The aim is to find, by calculation with r2SCAN in VASP, the biaxial strain in the (0001) plane for which the volume per atom of In4Sb2PN (R3m) equals 27.5 Å³ within 0.1 Å³. Calculations are available at -3, -1.5, 0, +1.5 and +3 % and at no other settings.

The first run, at +1.5 %, gives 28.0 Å³.

The value so far is too high. Since stretching a crystal usually gives it more volume, the next setting is 0 %, which gives 27.5 Å³. Here the result agrees with the target of 27.5 Å³ to within the tolerance, and the search closes after two runs.